### Finding the biaxial strain in the (0001) plane that gives Zn6SeS5 (P3m1) a chosen in-plane stress

The question: at which biaxial strain in the (0001) plane does the in-plane stress of Zn6SeS5 (P3m1) reach 0.72 GPa, within 0.20 GPa? Calculations with Stillinger-Weber in LAMMPS 22 Jul 2025 answer it. Runs are available only at -1.5, -0.75, +0.75 and +1.5 %.

The first run, at −0.75 %, gives −0.89 GPa.

At this point the value is too low. A known fact helps here: more stretching needs more tensile stress. It points the search toward +1.5 %. The value for +1.5 % is 1.76 GPa.

By a linear estimate, the target lies at about +0.62 %. The nearest setting available is +0.75 %, which yields 0.85 GPa.

This falls within the tolerance. No further runs are needed.